# Finding the strain along a shortest lattice vector under uniaxial stress that gives SnS2 (single layer) a chosen minimum direct gap

The minimum direct gap of SnS2 (single layer) is to be brought to 2.214 eV, within 0.004 eV, by a suitable choice of strain along a shortest lattice vector under uniaxial stress. The calculations use r2SCAN+D3(BJ) in the unnamed plane-wave code. The choice is limited to 0, +1, +2 and +4 %, since these are the only settings at which runs can be made.

The result of the first run, at 0 %, is 2.224 eV. The first run used a setting at one end of the available range, and its result was too high. Only settings on one side of it remain, so the next run uses +2 %, which gives 2.197 eV. The last two results, joined by a straight line, reach the target at about +0.7 %. A run at +1 %, the nearest setting, gives 2.211 eV. The target, 2.214 eV, is reached within the tolerance, so the search ends.